**Search among crystals of space group Imm2 for a target formation energy**

Candidates: 14 crystals of space group Imm2. Target: a formation energy of -1.9328 eV/atom, within 0.1000 eV/atom. Method PBEsol, code SIESTA, one candidate per run.

Earlier calculations give the mean nearest-neighbour distance of each candidate:

```
candidate  mean nearest-neighbour distance (Å)
ScAl2GaO6                                1.883
SiGe9                                    2.454
ZnCdSnO3                                 2.121
SiGeSn2O8                                1.876
Zn4CdTe4S                                2.549
ReSnTe2S2                                2.536
HfTiNbN3                                 2.161
LaLuAl2O6                                1.977
ScGaCu2O4                                1.891
BaSrCuO3                                 2.157
Si2GeSnO8                                1.814
TaNbBi2                                  2.868
Si9Ge5                                   2.394
Mn2CdSe2S                                2.457
```

For crystals of space group Imm2, previous results link a larger mean nearest-neighbour distance to a higher formation energy in most cases, which informs the next choice.

The first candidate is LaLuAl2O6, with a calculated formation energy of -3.4127 eV/atom. To bring the value up, Si9Ge5 is taken next, with a larger mean nearest-neighbour distance of 2.394 Å. It gives 0.0126 eV/atom. A straight line through the last two results puts the target at a mean nearest-neighbour distance of about 2.157 Å. Of the remaining candidates, BaSrCuO3 comes nearest, with 2.157 Å. It gives -2.1877 eV/atom. The straight line through the last two results reaches the target at a mean nearest-neighbour distance of about 2.184 Å, and HfTiNbN3 (2.161 Å) is closest among those left. It gives -1.9167 eV/atom. This is the crystal that was looked for, after four runs.